Which of 16 crystals of four elements has an elastic constant C12 of 23 GPa, within 4 GPa? The elastic constant C12 is calculated with PET-OMat-S+D3(BJ) in UPET, one candidate at a time. For each candidate, previous calculations provide the volume per atom, as shown below.

```
candidate    structure  volume per atom (Å³)
Al2Ga2InSb5        R3m                  30.2
B4Sb2AsP         I-42m                  15.0
Zn3BeSeS3          R3m                  18.7
MgSn2I3Br3       P-31m                  34.5
Hf2AgIrSn2         R3m                  21.4
Na2MoSnO6          R-3                  11.8
Cs2GePbI6        Fm-3m                  45.4
Zn3CdSeS3          R3m                  21.6
Al4SeC2S           I-4                  15.7
LuTlPI             R3m                  30.2
Y2Sc3In2N7         R3m                  12.5
LuCuAsI           P3m1                  26.2
InSbTeSe2          R3m                  27.4
ZnCu2GeSe4         I-4                  21.6
ScAlGaN3          P3m1                   9.7
Al2CuAgTe4       I-42m                  28.4
```

For crystals of four elements, previous results indicate that the elastic constant C12 is mostly lower where the volume per atom is larger. Candidates are chosen accordingly.

For the first candidate, InSbTeSe2, the elastic constant C12 is found to be 38 GPa.

As the value is above the target, Al2Ga2InSb5 is tried next, having a larger volume per atom (30.2 Å³). It yields 33 GPa.

A linear estimate places the target at a volume per atom of about 35.8 Å³. Among the remaining candidates, MgSn2I3Br3 is nearest with 34.5 Å³, and its result is 22 GPa.

With the target at 23 GPa, this result is close enough, and the search concludes with this crystal.